**Protocol: selecting one of the crystals of three elements by its maximum zone-centre phonon frequency without LO shift**

I want to find, among 11 crystals of three elements, one with a maximum zone-centre phonon frequency without LO shift of 580.0 cm⁻¹, within 20.0 cm⁻¹. I compute the candidates one after another with CHGNet 0.3.0 in the chgnet package.

I use the known mean atomic mass of each candidate, given in this table:

```
candidate,structure,mean atomic mass (u)
Zn4Se3S,Pm-3m,66.3
MnNi2Ge,Heusler,61.2
HfNb3O8,Pmm2,48.8
Sr3TeO6,R-3,48.6
CrFe3O6,R3,31.6
ZnCdTe2,P3m1,108.2
LaPtBi,half-Heusler,181.0
ZrHfO4,P-4m2,55.6
Ca2Cu3O5,Immm,35.1
NaCuSe,P4/nmm,55.2
SrTiO3,P4mm,36.7
```

Among crystals of three elements, a higher mean atomic mass has mostly gone with a lower maximum zone-centre phonon frequency without LO shift in earlier results. I let this guide my choice.

1. I start with Sr3TeO6. Its maximum zone-centre phonon frequency without LO shift comes out as 678.3 cm⁻¹.
2. With the result above the target, I go to a higher mean atomic mass and calculate Zn4Se3S (66.3 u). It gives 119.6 cm⁻¹.
3. Linear estimate from the last two results: the target at a mean atomic mass near 51.7 u. The closest remaining candidate is HfNb3O8, with 48.8 u, and it yields 596.7 cm⁻¹.

The target of 580.0 cm⁻¹ is met by HfNb3O8, with 596.7 cm⁻¹. This concludes the search after three runs.